Searching among films with (110) faces for a chosen ionisation energy

Which of 15 films with (110) faces has an ionisation energy of 5.50 eV, within 0.08 eV? Calculations with r2SCAN+D3(BJ) in VASP 6.6.1, one candidate at a time, can find out. The structures themselves come from an earlier relaxation with PBEsol.

The table below lists the band gap of each candidate, taken from earlier calculations.

```
candidate     crystal structure                     film  band gap (eV)
Ga3AsP2(110)             Cmc2_1                   11.4 Å          1.608
SiO2(110)                C222_1                    4.4 Å          6.268
CaGeN2(110)               I-42d                    7.7 Å          2.389
BAs(110)                      –  12 Å, As at the surface          0.397
MgS(110)              rock salt                    5.5 Å          1.308
AlP(110)            zinc blende                    7.7 Å          1.732
SnS2(110)                 I-42d                   12.2 Å          1.895
InAs(110)           zinc blende                   12.9 Å          0.911
CdO(110)            zinc blende                   10.7 Å          0.663
ZnS(110)            zinc blende                   15.2 Å          2.935
CdCN2(110)                I-42d                   10.3 Å          2.545
HgSe(110)           zinc blende                   10.9 Å          0.542
BP(110)             zinc blende                    9.6 Å          0.752
InN(110)            zinc blende                   10.6 Å          0.594
GaCuSe2(110)              I-42d                    4.0 Å          2.117
```

Guided by earlier results for films with (110) faces, the search relies on the finding that those with a larger band gap mostly show a higher ionisation energy.

1. The first candidate is BAs(110), and its ionisation energy comes out as 5.29 eV.
2. To bring the value up, a crystal with a larger band gap is chosen: BP(110), at 0.752 eV. It gives 5.78 eV.
3. A linear estimate aims at a band gap of about 0.549 eV, and HgSe(110), at 0.542 eV, is the nearest candidate remaining. It gives 5.44 eV.

That matches the target of 5.50 eV, so this crystal is the one sought.